Problem: among 14 films that contain magnesium, find one with an electron affinity within 0.07 eV of 3.38 eV. Method: PBE, in VASP, calculating one candidate after another. Earlier calculations give the band gap of each candidate, listed in the table below.

| candidate | crystal structure | film | band gap (eV) |
|---|---|---|---|
| MgHg4S5(11-20) | R3m | 6.3 Å | 1.160 |
| Mg2SO(110) | P4/mmm | 19.4 Å | 3.039 |
| MgZnO2(010) | Pmc2_1 | 11.4 Å | 2.086 |
| Mg2ZnTe2S(11-20) | P3m1 | 4.3 Å | 2.545 |
| MgZnTe2(100) | Pmn2_1 | 4.5 Å | 2.817 |
| MgScGaO4(11-20) | R3m | 5.0 Å | 2.952 |
| Mg5ZnO6(10-10) | P31m | 5.0 Å | 2.448 |
| Mg5TeSe3S(100) | Imm2 | 6.4 Å | 1.997 |
| Mg5Se2S3(11-20) | R3m | 4.1 Å | 2.917 |
| Mg3ZnO4(110) | P4/mmm | 6.4 Å | 2.252 |
| MgTiO3(0001) | R-3 | 18.7 Å | 2.265 |
| Mg4CdS5(11-20) | R3m | 8.1 Å | 2.690 |
| Mg2ZnHgTe4(11-20) | R3m | 9.1 Å | 1.551 |
| MgO(110) | zinc blende | 16.3 Å | 2.860 |

Since earlier results for films that contain magnesium show the electron affinity mostly falling as the band gap rises, we choose candidates with this in mind. The first candidate is Mg2ZnHgTe4(11-20), and its electron affinity comes out as 3.87 eV. The result is above the target. The next candidate should have a larger band gap, so we take Mg5TeSe3S(100) (1.997 eV) and obtain 3.35 eV. This is the crystal we were looking for, so the search ends after two runs.